Finding the biaxial strain in the (001) plane that gives Co2RhRu (Cmmm) a chosen Fermi velocity

The question is which biaxial strain in the (001) plane brings the Fermi velocity of Co2RhRu (Cmmm) to 3.600 ×10⁵ m/s, within 0.005 ×10⁵ m/s. Runs with PBE in FLEUR are used to find it. The crystal structures had been relaxed with PBEsol before these calculations. Runs could be carried out at -0.8, 0, +0.8 and +1.6 % and at no other setting.

At +1.6 %, the result is 3.532 ×10⁵ m/s.

The first run was made at an extreme setting. Its result was too low. This left only the settings on one side as candidates. The next choice was 0 %, which gave 3.600 ×10⁵ m/s.

With this result, the target of 3.600 ×10⁵ m/s is met within the tolerance. The search is complete.